**Biaxial strain in the (001) plane as a route to a target minimum direct gap in MgCdF4 (Cmmm)**

The question here is the biaxial strain in the (001) plane at which MgCdF4 (Cmmm) attains a minimum direct gap of 4.352 eV, within 0.006 eV, and it is answered by calculations with PBE in SIESTA. Runs could be performed at -0.5, 0, +0.5 and +1 % and at no other settings.

A first calculation at +1 % gives 4.307 eV.

With the first run placed at the extreme end of the range and its result too low, the search could only move in one direction. 0 % was therefore tried next, giving 4.366 eV.

With the target bracketed by the runs at 0 % and +1 %, the next choice is +0.5 %. It gives 4.337 eV.

The search therefore ends without a match. Its closest result is 4.366 eV, obtained with 0 %. The target of 4.352 eV lies between the results for 0 % and +0.5 %, and a straight line through them would reach it at roughly +0.24 %.